# Search over strain along [11-20] under uniaxial stress for a target minimum direct gap in WMoS4 (P-6m2)

Using PBE+D3(BJ) in VASP, the strain along [11-20] under uniaxial stress is varied until the minimum direct gap of WMoS4 (P-6m2) lies within 0.009 eV of 1.494 eV. Only the settings -2, -1, 0, +1 and +2 % were available for the runs.

A first run is made at 0 % and gives 1.545 eV.

Since the value is above the target and a single run gives no direction, a second run follows at +1 %, giving 1.500 eV.

This is within the tolerance, and the search ends after two runs.